## A target density among crystals that contain sulfur

Calculations with MACE-MPA-0 in MACE 0.3.16 are run on 14 crystals that contain sulfur in turn. The aim is a density of 3.7 g/cm³. The tolerance is 0.1 g/cm³.

For all candidates, the mean atomic mass is known in advance. It is listed in the following table.

| candidate | structure | mean atomic mass (u) |
|---|---|---|
| MgNi4S6 | R-3 | 41.04 |
| Y2Tl2S3O | Pm | 87.34 |
| MnCu2SiS4 | Pmn2_1 | 42.29 |
| Ba3In2S3O3 | Imm2 | 71.44 |
| Zn2CdTe2S | Cm | 88.40 |
| La2VCoS6 | P4/mmm | 58.01 |
| Hg4Te2SeS | P2/m | 146.07 |
| MgZn4S3O2 | Imm2 | 41.40 |
| KInSO | Pmm2 | 50.49 |
| LiNdSO | P4/nmm | 49.81 |
| In2CS | R3m | 68.43 |
| Mg3HgTe2SeS | P3m1 | 79.97 |
| AlGa2InS6 | Cm | 47.36 |
| Mg3Se2S | I-4m2 | 43.82 |

In earlier results for crystals that contain sulfur, the mean atomic mass and the density mostly rise together. Candidates with a higher mean atomic mass are therefore expected to have a higher density. This guides the choice.

The search starts with Y2Tl2S3O. The result is 5.8 g/cm³. The value exceeds the target. A crystal with a lower mean atomic mass is chosen next: AlGa2InS6, at 47.36 u. It gives 3.8 g/cm³. The target of 3.7 g/cm³ is met by this crystal. The search stops after two runs.